To establish the biaxial strain in the (001) plane that gives Pd2SiGe (Pmc2_1) a volume per atom of 15.59 Å³, within 0.04 Å³, a series of PET-OMAD-S calculations is run in UPET. Calculations are available only at -3, -1.5, 0, +1.5 and +3 %.

A first calculation at 0 % yields 15.17 Å³. The value obtained so far is too low. Since stretching a crystal usually gives it more volume, the next setting is +1.5 %, which gives 15.37 Å³. A straight line through the two most recent results suggests the target near +3.2 %. The closest available setting is at +3 %, and there the value is 15.58 Å³. The value is thus close enough to the target of 15.59 Å³, and the search concludes.